Matching a target ionisation energy within a set of films that contain fluorine

We have 12 films that contain fluorine and want the one with an ionisation energy of 7.46 eV, allowing 0.20 eV. The ionisation energy is calculated with PBE in GPAW for one candidate at a time.

The following table shows the band gap for all candidates, known from earlier calculations.

```
candidate       crystal structure                    film  band gap (eV)
SrCa2F6(110)                 Immm                   6.5 Å            6.4
Cd2SnF6(100)               I4/mmm                   5.9 Å            1.7
YTeF(100)                  P4/nmm                  10.1 Å            1.0
CsNaF2(11-20)                R-3m                   5.7 Å            4.0
Cs2ScInF6(110)              Fm-3m                  10.0 Å            3.0
RbAsF6(11-20)                 R-3                   7.8 Å            5.2
LiHF2(11-20)                 R-3m                   4.6 Å            7.2
BaClF(100)                 P4/nmm                  11.1 Å            4.9
CaF2(111)                       –  13 Å, F at the surface            6.6
MgZnF4(100)               P-42_1m                   9.5 Å            4.5
BaF2(010)                    Pnma                   4.1 Å            6.2
CsLaNF(11-20)                 R3m                   5.8 Å            0.6
```

For films that contain fluorine, a larger band gap mostly goes with a higher ionisation energy, according to earlier results. This helps us decide which candidate to try.

For CaF2(111), our first candidate, the calculation gives 8.05 eV.

Too high. Next is BaF2(010), whose band gap is smaller, at 6.2 eV. Its result is 7.51 eV.

The result is within the tolerance, and this crystal is the one the search was after.